## Locating a target formation energy within crystals that contain lutetium

The formation energy of 12 crystals that contain lutetium is computed candidate by candidate at the r2SCAN level in the unnamed code until a value of −1.62 eV/atom within 0.10 eV/atom is obtained.

The following table lists the candidates together with their volume per atom, taken from earlier calculations.

| candidate | volume per atom (Å³) |
|---|---|
| Ba2LuCu3O6 (P4/mmm) | 14.53 |
| Lu3ZrSe4 (Pm-3m) | 21.68 |
| Lu3YO6 (Cm) | 12.89 |
| LuYAl2O6 (Imm2) | 10.02 |
| Lu2Y2O (P4/mmm) | 23.44 |
| LuBiO4 (C2/c) | 12.72 |
| LuTaO4 (Pmn2_1) | 21.08 |
| LuTaO4 (Cmc2_1) | 13.00 |
| Lu2GeTe (I-42d) | 35.45 |
| LuScAl2O6 (P-3m1) | 10.81 |
| LuYV2O8 (I-4) | 11.55 |
| LuZrN2 (R-3m) | 12.54 |

The choice of candidates is guided by earlier results for crystals that contain lutetium, in which those with a larger volume per atom mostly show a higher formation energy.

A value of −1.17 eV/atom is obtained for Lu2Y2O, the first candidate.

The result lies above the target, and the next candidate is therefore LuTaO4 (Pmn2_1), whose volume per atom is smaller at 21.08 Å³. A value of −3.34 eV/atom is obtained.

The target is estimated at a volume per atom of about 22.95 Å³ by a straight line through the last two points, and Lu3ZrSe4, with 21.68 Å³, is the closest remaining choice. It gives −1.62 eV/atom.

With this value, the target of −1.62 eV/atom is reached, and this crystal was taken as the answer after three runs.